For PtSn2Se3S3 (Cm), the question is which biaxial strain in the (001) plane gives a mean nearest-neighbour distance of 2.5358 Å, to within 0.0010 Å. It is answered with r2SCAN+rVV10 calculations in the unnamed code. Only the following settings can be calculated: 0, +0.8, +1.6 and +2.4 %.

A first run at 0 % yields 2.5191 Å. The value so far is too low. Since stretching a crystal usually moves its atoms apart, the next setting is +0.8 %, which gives 2.5270 Å. By a linear estimate the target lies at about +1.69 %. The nearest setting is +1.6 %, and it returns 2.5352 Å. That meets the target of 2.5358 Å within the tolerance, and the search stops after three runs.